The search covers 11 crystals of space group R-3m that contain scandium, looking for a density of states near the Fermi level of 1.2 states/eV per atom within 0.1 states/eV per atom, and each candidate is calculated individually with PBEsol in VASP 6.6.1. The table below lists the mean nearest-neighbour distance for each candidate, taken from earlier calculations.

| candidate | mean nearest-neighbour distance (Å) |
|---|---|
| Sc3BN4 | 2.113 |
| ScGaAs2 | 2.676 |
| YSc3As4 | 2.736 |
| Li6LaSc | 2.881 |
| ScNbO2 | 2.175 |
| Sc2GeS | 2.644 |
| ScTaC2 | 2.234 |
| ScGaGeO | 2.167 |
| Sc2AsTe | 2.747 |
| DyScTe2 | 2.956 |
| ScHfC2 | 2.298 |

Among crystals of space group R-3m that contain scandium, earlier results indicate that a larger mean nearest-neighbour distance usually goes with a higher density of states near the Fermi level. That trend is used to guide the search.

For the first candidate, ScGaGeO, the calculated density of states near the Fermi level is 0.1 states/eV per atom. Being too low, this calls for a candidate with a mean nearest-neighbour distance that is larger. Sc2AsTe, at 2.747 Å, gives 0.5 states/eV per atom. As the result lies below the target, the search continues with DyScTe2, where the mean nearest-neighbour distance is larger at 2.956 Å, and obtains 1.6 states/eV per atom. Following a linear estimate based on the last two results, a mean nearest-neighbour distance near 2.880 Å should hit the target. Among the candidates left, Li6LaSc (2.881 Å) is nearest and gives 1.3 states/eV per atom. Since this meets the target value 1.2 states/eV per atom, the search is finished.